The task is to find the biaxial strain in the (0001) plane at which the strain normal to the plane of ScGa2InO6 (R3) reaches 0.573 %, within 0.100 %. This is determined by calculations with PBE in VASP. Runs are limited to -1.5, -0.75, +0.75 and +1.5 %.

The search starts at -1.5 %, with a result of 1.256 %.

The last value is too high. Because a crystal that is stretched in a plane usually gets thinner across it, the search moves to +0.75 %. The result there is -0.605 %.

A straight line through the last two points meets the target at about -0.67 %, so the next run is at -0.75 %, the nearest available setting. It gives 0.618 %.

This meets the target of 0.573 % within the tolerance, and the search stops here.